This search goes through 11 crystals that contain lanthanum until one reaches a formation energy of −0.712 eV/atom within 0.100 eV/atom. Calculations use PBE in CP2K, one candidate at a time. For each candidate, the volume per atom is already known from previous calculations:

| candidate | structure | volume per atom (Å³) |
|---|---|---|
| LaScO3 | P-6m2 | 18.98 |
| La3InN | Pm-3m | 27.69 |
| La2Zr2O7 | Fd-3m | 14.61 |
| LaYBr3Cl3 | P3 | 28.73 |
| LaSiGe | P6_3/mmc | 23.47 |
| LaYGa2O6 | I-42m | 11.80 |
| LaNiSi2 | Cmcm | 18.26 |
| LaLuAl2O6 | P-3m1 | 12.72 |
| LaPt2Sn | P4/mmm | 22.24 |
| LaTiSO2 | P4/mmm | 15.39 |
| LaAlO3 | P-6m2 | 16.98 |

For crystals that contain lanthanum, earlier results link a larger volume per atom to a higher formation energy in most cases. This trend guides which candidate is tried next.

1. The search begins with LaLuAl2O6, whose formation energy is −3.082 eV/atom.
2. Below the target, so the search turns to a larger volume per atom. LaSiGe, at 23.47 Å³, yields −0.572 eV/atom.
3. A straight line through the two latest results suggests a volume per atom of about 22.87 Å³. The next run is for LaPt2Sn, at 22.24 Å³, and gives −0.660 eV/atom.

The search therefore ends here, with this crystal as the one sought.